Which strain along [0001] under uniaxial stress brings the minimum direct gap of Si6SnC7 (R3m) to 2.690 eV, within 0.005 eV? GFN1-xTB calculations in tblite are made at several settings to find out. The crystal structures were relaxed beforehand with PBEsol. Runs are available only at -2.4, -1.2, 0, +1.2 and +2.4 %.

The search starts at 0 %, which gives 2.719 eV. Too high, but the direction is not yet known, so the next run is at +1.2 %. It gives 2.689 eV.

This lies within the tolerance of the target, so the search ends. Interpolating between the runs places exactly 2.690 eV at about +1.16 %.